A maximum zone-centre phonon frequency without LO shift of 269.66 cm⁻¹, to within 3.00 cm⁻¹, is sought among 12 crystals of space group P3m1 that contain sulfur. One candidate at a time is calculated with rVV10 in the unnamed code. The mean nearest-neighbour distance of each candidate is known from earlier calculations and is listed in the following table.

| candidate | mean nearest-neighbour distance (Å) |
|---|---|
| Ti2TeSe2S | 2.5908 |
| Ga4TeSeS2 | 2.4785 |
| Pt2SeS3 | 2.4629 |
| ZrSnSe2S2 | 2.6586 |
| ZrHf2Se5S | 2.6815 |
| TiSnSeS3 | 2.5532 |
| HfSnSe2S2 | 2.6485 |
| Sn2TeSeS2 | 2.7697 |
| HfTeS | 2.7152 |
| GeBi3SbS7 | 2.7767 |
| ZrSeS | 2.6324 |
| W2MoS6 | 2.4386 |

The choice is guided by earlier results for crystals of space group P3m1 that contain sulfur, in which the maximum zone-centre phonon frequency without LO shift is mostly lower where the mean nearest-neighbour distance is larger.

The search is begun with Ti2TeSe2S, for which 320.60 cm⁻¹ is obtained. As the value lies above the target, HfTeS is selected, having a larger mean nearest-neighbour distance of 2.7152 Å. It gives 268.98 cm⁻¹. The search is ended here, since this crystal is the one sought. It was found after two runs.